For Mg2ZnHgS4 (I-42m), which share of S replaced by Te gives a formation energy of -0.8769 eV/atom? Within 0.0200 eV/atom is close enough. Calculations with r2SCAN in the unnamed code will tell. Only a fixed set of settings is allowed: 0, 25, 50, 75 and 100 %.

Run one, at 75 %, returns -0.7951 eV/atom. That is too high. A second point is needed to see the trend. At 100 % the value is -0.7080 eV/atom. Fit a straight line to the last two points. It meets the target at about 52 %. So the next run is at 50 %, the nearest setting, and gives -0.8794 eV/atom. That lies within the tolerance. The search is complete after three runs.